To find the pressure that brings the volume per atom of Ni3Si (Cu3Au type) to 10.403 Å³, within a tolerance of 0.010 Å³, a sequence of r2SCAN calculations was run with the unnamed plane-wave code. In practice this question can only be addressed at 0, 1.5, 3 and 6 GPa, since these are the only settings at which runs are possible.

The opening run is made at 3 GPa and returns 10.271 Å³.

The result so far was too low, and since pressure lowers the volume per atom, the next run used 1.5 GPa, which gave 10.333 Å³.

A linear estimate based on the two latest runs gives roughly -0.2 GPa, and the calculation at the closest available setting, 0 GPa, returns 10.397 Å³.

Since this meets the target of 10.403 Å³ within the tolerance, the search ended here, having required three runs in all.